Among 9 crystals that contain hafnium, one with an electronic permittivity of 4.085, to within 0.300, is sought. Each candidate is calculated in turn with PBE+D3(BJ) in VASP.

Below is the band gap of each candidate, taken from earlier calculations.

```
candidate  structure  band gap (eV)
HfBrN           Pmmn            2.1
HfCdBr6           R3            2.8
ZrHfCl8           P2            3.6
ZrHf3P4I4       P3m1            1.5
HfS2       CdI2 type            0.9
HfSe2      CdI2 type            0.3
HfAsI           P3m1            1.2
HfO2       CdI2 type            4.6
Hf3SeS5         P3m1            0.4
```

For crystals that contain hafnium, earlier results link the band gap to the electronic permittivity: where the band gap is larger, the electronic permittivity is mostly lower. The choice of candidates follows this.

The first candidate is HfSe2, with an electronic permittivity of 12.673. The result exceeds the target. ZrHfCl8, whose band gap is larger at 3.6 eV, follows and gives 3.307. The last two results, joined by a straight line, point to a band gap of about 3.3 eV. HfCdBr6, at 2.8 eV, is the closest left and gives 4.168. The crystal matches the target of 4.085. The search ends after three runs.